# The maximum gap near the Fermi level of point defects in crystals that contain magnesium and a search for a target value

There are 13 point defects in crystals that contain magnesium to choose from. The aim is a maximum gap near the Fermi level of 0.93 eV, within 0.09 eV. Candidates are calculated one after the other with PBE in Quantum ESPRESSO 7.5.

The change in volume per atom of every candidate is known from earlier calculations. It is shown below.

```
candidate   crystal structure                      defect  change in volume (%)
MgSeO                      R3   N-doped, cell of 24 atoms                  0.59
Mg2AlGa3O8                 Cm                     12.5% F                  6.18
MgCd3S4                  Amm2                    16.7% In                  2.28
MgZn2O3                    Cm  Ni-doped, cell of 36 atoms                 -0.12
MgCd5Te3S3                 Pm                      20% Al                  0.08
MgSiN2                   R-3m  In-doped, cell of 28 atoms                  4.92
Mg4SiGeO8                P3m1                      25% Ag                  7.14
MgZnO2                   P3m1                     16.7% F                  5.85
Mg4CdS5                   R3m                       20% I                 11.34
MgZn3Hg2S6                 Cm  Cd-doped, cell of 24 atoms                  2.18
MgHfAl2O6                Imm2  Bi-doped, cell of 40 atoms                  2.98
Mg2C2S3O3                  C2   N-doped, cell of 30 atoms                  1.13
Rb2Mg2BiSb               P4mm  Ag-doped, cell of 24 atoms                 -0.82
```

For point defects in crystals that contain magnesium, earlier results link change in volume per atom and maximum gap near the Fermi level. When the change in volume per atom is larger, the maximum gap near the Fermi level is mostly larger as well. This guides the search.

We start with Mg4SiGeO8 with 25% Ag. The calculation gives 2.25 eV. Since the result is too high, the next candidate has a smaller change in volume per atom. It is Cd-doped MgZn3Hg2S6, whose change in volume per atom is 2.18 %. The calculation gives 0.93 eV. This value is close enough to 0.93 eV. The search is complete after two runs.